At which biaxial strain in the (110) plane does the volume per atom of In8As7P (I-42m) come to 27.686 Å³, within 0.030 Å³? This is determined here by calculations with GFN1-xTB, carried out in tblite. Only the settings -0.75, 0, +0.75 and +1.5 % were available for the runs.

We start at 0 %, where the calculation yields 27.896 Å³. At this point the result is too high. It is known that stretching a crystal usually gives it more volume. This points the search toward -0.75 %, where the value is 27.706 Å³. Since this falls within the tolerance, the search is finished.